**A worked search through crystals that contain phosphorus for a given band gap**

The question is which of 15 crystals that contain phosphorus has a band gap of 1.29 eV, within 0.09 eV. It is answered by calculating the band gap of the candidates one by one, with LAK in VASP 6.6.1. The crystal structures used here had been relaxed beforehand with a different method, PBEsol. The table below gives the known mean atomic mass of all candidates.

```
candidate      structure  mean atomic mass (u)
AlP          zinc blende                    29
GaP                 R-3m                    50
ScPb2PS6           Fm-3m                    68
AlIn4BP6            P3m1                    57
Ga3In2As3P2           Cm                    73
BaPd2P2           P4/mmm                    82
Al2Ga4SbP5            Pm                    51
GaAlP2              P3m1                    40
AlIn2Sb2P           Imm2                    89
AlIn2Sb2P5            Cm                    66
Al2InBSb2P2         Pmm2                    61
YNi2P2            I4/mmm                    54
CdSnP2               R3m                    73
Ga4InP5              R3m                    55
B2PN                 R3m                    17
```

For crystals that contain phosphorus, the mean atomic mass and the band gap have mostly moved in opposite directions in earlier results: a higher mean atomic mass went with a smaller band gap. The next candidate is chosen on this basis.

A value of 0.00 eV is obtained for YNi2P2, the first candidate. The value is too low. The next candidate is therefore AlP, whose mean atomic mass of 29 u is lower, and 2.37 eV is found for it. The next candidate is chosen with a straight line through the last two results, which meets the target at a mean atomic mass of about 40 u. This is closest to GaAlP2 (40 u), which gives 2.24 eV. A higher mean atomic mass should bring the value down, so Al2Ga4SbP5 is chosen, with 51 u. Its result is 1.27 eV. With this crystal the target is reached, so no further candidates need to be calculated.